Finding the thickness of a film with (100) faces that gives MgSiO3 (C2/m) the wanted minimum direct gap

Question: which thickness of a film with (100) faces brings the minimum direct gap of MgSiO3 (C2/m) to 5.138 eV, within 0.004 eV? We use HSE06@PBE calculations in GPAW 26.7.0 to find out. The structures used here come from an earlier relaxation with PBEsol, which is another method. Only the settings 5.2, 10.3, 15.5 and 20.7 Å can be used for the runs.

At 10.3 Å, the first run gives 5.038 eV. The result is below the target. To find the direction, we run at 20.7 Å. This gives 5.138 eV. This is close enough to 5.138 eV. We stop after two runs.